Among 8 crystals of the Cu3Au type that contain iridium, a crystal is sought whose linear thermal expansion coefficient at 300 K equals 6.4 ×10⁻⁶/K, within 0.1 ×10⁻⁶/K. Each candidate is calculated in turn with PBEsol in VASP. Known from earlier calculations, the formation energy of the candidates is as follows.

```
candidate  formation energy (eV/atom)
CuIr3                            0.23
TaIr3                           -0.69
PdIr3                            0.18
Cu3Ir                            0.13
ZrIr3                           -0.75
AgIr3                            0.48
NbIr3                           -0.63
VIr3                            -0.50
```

Previous results show a trend within crystals of the Cu3Au type that contain iridium: a higher formation energy mostly goes with a larger linear thermal expansion coefficient at 300 K. The search uses this to choose.

For the first candidate, CuIr3, the linear thermal expansion coefficient at 300 K comes out as 8.5 ×10⁻⁶/K. Since the result exceeds the target, the next candidate is VIr3, with a lower formation energy of -0.50 eV/atom. Its result is 6.6 ×10⁻⁶/K. Joining the last two results by a straight line gives a formation energy of roughly -0.58 eV/atom for the target. With a formation energy of -0.63 eV/atom, NbIr3 is the closest of those left, and its result is 5.9 ×10⁻⁶/K. The search ended without a match. Based on the results gathered and the rule that guided the search, the wanted crystal was expected to have a formation energy between -0.63 eV/atom and -0.50 eV/atom, yet none of the untried candidates fell within that range. The closest result was that of VIr3, at 6.6 ×10⁻⁶/K.